Goal: a mean nearest-neighbour distance of 2.4119 Å for CdZnS2 (P-4m2), within 0.0008 Å, by adjusting the strain along [100] under uniaxial stress. Calculations: MACE-MPA-0, MACE. I have -4.5, -3, -1.5 and 0 % to choose from when setting up runs, and nothing in between.

First run: 0 %, result 2.4237 Å.

The result so far is too high. Since stretching a crystal usually moves its atoms apart, I moved to −1.5 %, which gives 2.4176 Å.

From a linear estimate over the last two runs, the target should be near −2.9 %. The nearest setting I can use is −3 %: 2.4120 Å.

The target of 2.4119 Å is met within the tolerance, and the search stops.